A target transverse speed of sound among crystals of four elements

The question is which of 11 crystals of four elements has a transverse speed of sound of 2.473 km/s to within 0.090 km/s. The transverse speed of sound is obtained candidate by candidate from r2SCAN calculations in VASP. Each candidate has already had its mean nearest-neighbour distance calculated, and these earlier results are summarised below.

| candidate | structure | mean nearest-neighbour distance (Å) |
|---|---|---|
| ZrHfCN | P4/mmm | 2.30 |
| AlInSbAs | Pm | 2.58 |
| Al2AgAsSe2 | I-4m2 | 2.47 |
| Ba2InOsO6 | Fm-3m | 2.18 |
| In4GeP2Te | I-42m | 2.63 |
| HgPb2TeS2 | P3m1 | 2.75 |
| ThLaRu6B4 | P6/mmm | 2.35 |
| TaPbAsO6 | P312 | 1.94 |
| ZrTiCN | P4/mmm | 2.22 |
| Mg4CdSe3S2 | I-4m2 | 2.51 |
| Mg2InCuS4 | I-42m | 2.38 |

Earlier results for crystals of four elements show that those with a larger mean nearest-neighbour distance mostly have a lower transverse speed of sound, and we use this to guide the choice of the next candidate.

The first candidate is In4GeP2Te, whose transverse speed of sound comes out at 2.268 km/s. Since the result is below the target, we turn to a crystal with a smaller mean nearest-neighbour distance, namely AlInSbAs (2.58 Å). It gives 2.488 km/s. This is the crystal we were looking for, so the search ends here after two runs.